Objective: identify which of 9 crystals that contain tin has a band gap of 3.96 eV, within 0.20 eV. The band gap is calculated for one candidate at a time with r2SCAN in VASP 6.6.1.

Table: formation energy of each candidate, taken from earlier calculations.

```
candidate     structure  formation energy (eV/atom)
Ca2ZrSnO6          I4/m                      −3.034
SrAl2SnO6           R32                      −2.725
ZrSnTeS3           P2_1                      −0.803
Ni2Cu3AgSn2        Pmm2                       0.054
Ti2SnO6            C222                      −2.611
Tl2SnBiAsS6          P3                      −0.409
ZnAu2SnSe4        I-42m                      −0.274
BaSr2Zr2SnO9       Cmmm                      −3.251
Cu2SnSb            Cmmm                       0.344
```

For crystals that contain tin, earlier results indicate that formation energy and band gap mostly move in opposite directions: a higher formation energy goes with a smaller band gap. This relation is used to select candidates. Run 1, Ni2Cu3AgSn2: 0.00 eV. To raise the result, Ca2ZrSnO6 is chosen, whose formation energy is lower (−3.034 eV/atom). Its value is 4.86 eV. From a linear estimate, the target corresponds to a formation energy near −2.462 eV/atom. Ti2SnO6, with −2.611 eV/atom, is the nearest remaining choice and gives 4.07 eV. The value lies within the tolerance around the target of 3.96 eV, so this crystal is the one sought.